We have 14 crystals of space group P2/m and want one with a formation energy of −1.316 eV/atom, within 0.080 eV/atom. The formation energy is calculated for one candidate at a time, with PBEsol using VASP.

The following table shows the mean nearest-neighbour distance of the candidates, as found in earlier calculations.

```
candidate   mean nearest-neighbour distance (Å)
ZrCrAgS4                                  2.457
Co2NiRuSi8                                2.306
Hf3Ti5N8                                  2.133
K8SnPbI12                                 3.338
HfTi2VSe8                                 2.510
TiNi2RuSi8                                2.339
ZrNb7N8                                   2.165
ScAlGa2N4                                 2.090
TaNb3O8                                   1.999
BaLaSi4                                   2.639
HfW2MoO8                                  1.976
Hf3Ti3CN5                                 2.159
LiGa2Ag                                   2.732
W2Si3Ge                                   2.589
```

Since earlier results for crystals of space group P2/m show that a larger mean nearest-neighbour distance mostly goes with a higher formation energy, we can use the mean nearest-neighbour distance to guide the choice.

The first candidate is Hf3Ti3CN5, with a formation energy of −1.787 eV/atom.

Below the target: a larger mean nearest-neighbour distance is needed, and TiNi2RuSi8, at 2.339 Å, gives −0.361 eV/atom.

A straight line through the last two results puts the target at a mean nearest-neighbour distance of about 2.218 Å. Of the remaining candidates, ZrNb7N8 comes nearest, with 2.165 Å, and gives −1.314 eV/atom.

Since the result lies within the tolerance of the target, this is the crystal we were searching for.